Using PBE in VASP 6.6.1, runs at several settings of the strain along [100] under uniaxial stress are made until the transverse strain of ZrSi5N8 (I-4) lies within 0.1 % of 0.3 %. Calculations are available only at -1.6, -0.8, +0.8 and +1.6 %.

The first run, at -1.6 %, gives 0.6 %. So far the value is too high. The next setting, +0.8 %, is chosen on the side indicated by the fact that a crystal that is stretched in one direction usually shrinks across it, and it gives -0.5 %. A linear estimate from the last two runs places the target near -0.95 %. The closest setting that can be run is -0.8 %, and it gives 0.3 %. With this result inside the tolerance, the search is complete after three runs.